Target: a pressure of −1.5 GPa for TlBiS2 (R-3m), within 0.1 GPa. Setting to vary: biaxial strain in the plane normal to [001]. Each value is calculated with PBEsol in the unnamed plane-wave code. The available settings are +0.6, +1.2, +1.8, +2.4 and +3 %. No other values can be run.

The search begins at +1.8 %, where the value is −0.9 GPa. We try +2.4 % next, because the value is too high and stretching a crystal lowers the pressure in it. The run gives −1.1 GPa.

The last two runs define a straight line. It meets the target at roughly +3.60 %. At +3 %, the nearest setting, we get −1.4 GPa. This meets the target of −1.5 GPa. The search took three runs.